## Finding the biaxial strain in the (0001) plane at which TaMn2 (P6_3/mmc) reaches a target mean nearest-neighbour distance

Question: at which biaxial strain in the (0001) plane does the mean nearest-neighbour distance of TaMn2 (P6_3/mmc) reach 2.4644 Å, within 0.0020 Å? Calculations with PBEsol in VASP answer it. Runs are possible only at -1.6, -0.8, 0, +0.8 and +1.6 %.

The first try uses -1.6 % and yields 2.4508 Å. The current result is too low. It is known that stretching a crystal usually moves its atoms apart. This points to -0.8 %, which gives 2.4644 Å. The target of 2.4644 Å is reached at -0.8 %, where the value is 2.4644 Å.